Setting the pressure to obtain a target density for TaNb3Bi4 (Pmm2)

Using SIESTA and WC, we look for the pressure at which the calculated density of TaNb3Bi4 (Pmm2) equals 12.304 g/cm³, allowing a deviation of 0.030 g/cm³. The calculations in this exercise can only be run at the following settings: 0, 1.5, 3 and 6 GPa.

The first calculation, at 0 GPa, yields 11.752 g/cm³. Our current result is too low, and we know that pressure raises the density. This tells us which side of the range to search, and the next run, with 3 GPa, gives 12.034 g/cm³.

A linear estimate from the last two runs puts the target at roughly 5.9 GPa. The nearest setting available is 6 GPa, which gives 12.294 g/cm³. This result is within the tolerance, which completes the search.